For 14 crystals that contain selenium, a minimum direct gap of 1.21 eV is sought, within 0.05 eV. One candidate at a time is calculated, using TPSS in VASP 6.6.1. A separate method, PBEsol, was used earlier to relax the structures.

The mean atomic mass of each candidate is available beforehand. It is shown here.

```
candidate      structure  mean atomic mass (u)
ZnCd2SeS2          I-4m2                    72
CdSe         zinc blende                    96
BePbSeS             P3m1                    82
MgZn3Se2S2          P3m1                    55
Zn8Se3S5            P3m1                    58
Zn5Te4Se             R3m                    92
PdSeO4              C2/c                    42
MgCdSe2             R-3m                    74
Hg3Pb2Te4Se         Imm2                   161
Ba2CdHgSe4        Pmn2_1                   113
MgPbSeS             P3m1                    86
FeSeS             Pmn2_1                    56
GeSe2               Fdd2                    77
BeCdSeS              R3m                    58
```

The choice is guided by earlier results for crystals that contain selenium. In these, a higher mean atomic mass mostly went with a smaller minimum direct gap.

The search begins with Hg3Pb2Te4Se. It gives 0.75 eV. The value is too low. The next candidate, Ba2CdHgSe4, has a lower mean atomic mass (113 u). For it, 1.14 eV is obtained. A straight line through the last two results puts the target at a mean atomic mass of about 104 u. Of the crystals left, CdSe comes nearest, with 96 u. It gives 0.82 eV. The rule of thumb fails for CdSe. Its result lies further from the target. The mean atomic mass alone is not enough. The search proceeds. Being below the target, this result points to a crystal with a lower mean atomic mass. ZnCd2SeS2, whose mean atomic mass is 72 u, gives 1.25 eV. This crystal meets the requirement. The search is finished after four runs.